# Searching films that contain silicon for a crystal with a wanted ionisation energy

This search covers 14 films that contain silicon and targets an ionisation energy of 8.2 eV within 0.1 eV. The ionisation energy is calculated for each candidate in turn, with PBE+D3 in CP2K. Structural relaxation was done separately, with PBE. Earlier calculations provide the following band gaps for the candidates.

| candidate | crystal structure | film | band gap (eV) |
|---|---|---|---|
| SiC(10-10) | wurtzite | 5.4 Å, H-capped | 3.6 |
| Si5S2O8(001) | – | 9 Å, S at the surface | 2.8 |
| ZnSiAsP(11-20) | R3m | 3.9 Å | 0.5 |
| Si2CN4(100) | Aea2 | 5.5 Å | 3.6 |
| SiGeO4(001) | P2_1 | 7.1 Å | 2.8 |
| Si2GeC(110) | Pmc2_1 | 12.0 Å | 0.9 |
| Li4SiGeS6(010) | Cm | 11.8 Å | 2.4 |
| Si5Te2O8(001) | – | 9 Å, Te at the surface | 1.5 |
| SnSiO4(100) | P-42_1m | 6.8 Å | 1.9 |
| Si3N4(0001) | P6_3/m | 7.3 Å | 1.9 |
| SrAl2Si2(10-11) | P-3m1 | 6.5 Å | 0.2 |
| SiO2(010) | Pna2_1 | 7.1 Å | 3.9 |
| SiCO4(010) | Cc | 11.7 Å | 3.0 |
| Si5Se2O8(001) | – | 9 Å, Se at the surface | 2.4 |

In earlier results for films that contain silicon, candidates with a larger band gap were mostly those with a higher ionisation energy. This informs which one we try next.

SiC(10-10) comes first, and its ionisation energy is 5.1 eV.

Since the value falls short, we try SiO2(010), whose band gap is larger at 3.9 eV. It gives 8.1 eV.

This crystal fits the search, and no further candidates need to be checked.